Using PET-OMAD-S in UPET, we work through 12 crystals of space group P3m1 that contain phosphorus, one at a time, in search of an elastic constant C44 of 33 GPa within 2 GPa. Earlier calculations give the volume per atom of each candidate, as the following table lists.

```
candidate   volume per atom (Å³)
TaWPC                     15.775
AlIn2As2P                 25.461
In8Sb4As3P                30.962
AlBPN                     11.413
Cd2PI                     30.942
BaSrHgP2                  27.954
Al2Ga3InP6                21.082
ZnSiAsP                   20.275
InBPN                     13.748
GaBPN                     11.688
GaInP2                    22.750
GaB2P3                    14.078
```

The choice follows a trend from earlier results for crystals of space group P3m1 that contain phosphorus: where the volume per atom is larger, the elastic constant C44 is mostly lower.

We begin with AlIn2As2P, which gives 25 GPa. We continue with GaInP2, whose volume per atom is smaller at 22.750 Å³, because the last result is too low. This yields 30 GPa. The last two results, joined by a straight line, point to a volume per atom of about 21.123 Å³. Among the candidates left, Al2Ga3InP6 with 21.082 Å³ is nearest, and its result is 33 GPa. The result matches the target within the tolerance, which identifies this crystal as the one sought.